### Determination of the number of layers that sets the minimum direct gap of MoS2 (R3m)

Question: at which number of layers does the minimum direct gap of MoS2 (R3m) reach 1.821 eV, within 0.009 eV? Calculations with r2SCAN+D3(BJ) in VASP are used to answer it. The settings at which a run can be performed are 1, 2, 3 and 4 layers, and no intermediate values are available.

The first run, at 2 layers, gives 1.755 eV.

Too low. A second run at 4 layers is needed to see which way the value moves. It gives 1.636 eV.

The value moved away from the target, so the setting is changed the other way, to 1 layer. Result: 1.816 eV.

That lies within the tolerance, so no further run is needed. Total: three runs.